### Pressure as a handle on the minimum direct gap of GaN (wurtzite)

The question is at which pressure the minimum direct gap of GaN (wurtzite) reaches 2.40 eV, within 0.02 eV. I answered it with r2SCAN calculations in VASP 6.6.1. We can only run at 0, 3, 6, 9 and 12 GPa, which means the closest match among those is the best we can report.

The first setting tried is 0 GPa, which gives 2.30 eV.
That first value was too low, and because it came from the setting at the edge of the range, there's just one direction left to try. 6 GPa came next and gave 2.51 eV.
From the last two runs, a linear estimate gives about 2.9 GPa. The next run is at 3 GPa, the closest setting available, and it gives 2.41 eV.
That's within the tolerance, so the search is done.